For SiC (wurtzite), we look for the biaxial strain in the (10-10) plane that gives a mean nearest-neighbour distance of 1.892 Å, to within 0.001 Å. Each run is a PBEsol calculation in CP2K. We can carry out runs at -1.5, -0.75, 0, +0.75 and +1.5 % and at no other settings.

Our first calculation is made at 0 %. It gives 1.887 Å.

So far the value is too low. Physics gives a clear hint here: stretching a crystal usually moves its atoms apart. Following that hint, we move to +0.75 % and obtain 1.890 Å.

A linear estimate from the last two runs puts the target near +1.25 %. The nearest setting we can use is +1.5 %, and it gives 1.892 Å.

That is close enough to the target of 1.892 Å, so we stop.